Matching a wanted effective hole mass within crystals of three elements: a computational search

This search covers 14 crystals of three elements and targets an effective hole mass of 0.9 mₑ within 0.1 mₑ. The effective hole mass is calculated for each candidate in turn, with r2SCAN+D4 in the unnamed code. From earlier calculations, the candidates have the following values of minimum direct gap.

```
candidate           minimum direct gap (eV)
B2PN (P-6m2)                            0.6
InCuSe2 (P6_3/mmc)                      0.8
GaInSe2 (P6_3mc)                        1.0
Ga2BP3 (Imm2)                           1.4
Na3SI (Pm-3m)                           3.2
Rb4Br3Cl (Im-3m)                        5.0
In2SeS (R3m)                            1.0
LiAlS2 (P6_3/mmc)                       2.8
CaMg2N2 (P-3m1)                         2.8
BiSbSe3 (R3m)                           0.4
Al5As2P3 (R3m)                          2.7
Cd5SeS4 (R3m)                           1.2
Ca2ZnO3 (P-3m1)                         4.0
In5As2P3 (R3m)                          0.6
```

For crystals of three elements, earlier results suggest that the effective hole mass is mostly larger where the minimum direct gap is larger, and the search follows this trend.

1. The first result, for Al5As2P3, is 0.3 mₑ.
2. The result is below the target. Next is Rb4Br3Cl, with a larger minimum direct gap of 5.0 eV, giving 1.2 mₑ.
3. By a linear estimate the target lies at a minimum direct gap of about 4.2 eV. Ca2ZnO3 (4.0 eV) is the nearest candidate left and gives 0.9 mₑ.

This crystal is the one we were looking for, and the search ends here after three runs.